The task is to find, among 9 films that contain fluorine, a crystal whose electron affinity is 0.99 eV within 0.10 eV. Each candidate is calculated in turn with LDA, using GPAW.

Table: band gap for each candidate, taken from earlier calculations.

| candidate | crystal structure | film | band gap (eV) |
|---|---|---|---|
| SrF2(110) | fluorite | 12.0 Å | 5.760 |
| RbGaF4(100) | I-4m2 | 3.7 Å | 4.453 |
| SnF2(111) | fluorite | 16.7 Å | 3.013 |
| ZnCdPF(11-20) | P-6m2 | 4.0 Å | 1.586 |
| CaHfO2F2(11-20) | R3m | 5.5 Å | 4.412 |
| MgZnF4(100) | Cmmm | 9.7 Å | 4.247 |
| NaYF4(11-20) | R-3m | 3.8 Å | 6.530 |
| RbKF2(001) | – | 11 Å, K at the surface | 5.379 |
| LuOF(0001) | R-3m | 6.2 Å | 4.485 |

Earlier results for films that contain fluorine show that those with a larger band gap mostly have a smaller electron affinity. This guides the choice of the next candidate.

The calculation for RbKF2(001), the first candidate, gives 1.10 eV. This is too high, so the next candidate has a larger band gap: SrF2(110), at 5.760 eV. It gives 1.06 eV. That meets the tolerance. The search ends here after two runs.